The task is to find the pressure at which the lattice parameter c of Al4Sb2AsP (Pmm2) reaches 5.862 Å, within 0.010 Å. Calculations with PET-MAD-S 1.6 in UPET answer this. Calculations are available only at 0, 2, 4 and 8 GPa.

A first calculation at 0 GPa yields 5.920 Å. A result that is too high calls for a change of setting. The change is chosen because pressure usually shortens the lattice parameters. 2 GPa is taken next. It yields 5.861 Å.

This is within the tolerance. The search ends here. Interpolation between the runs puts exactly 5.862 Å at about 1.97 GPa.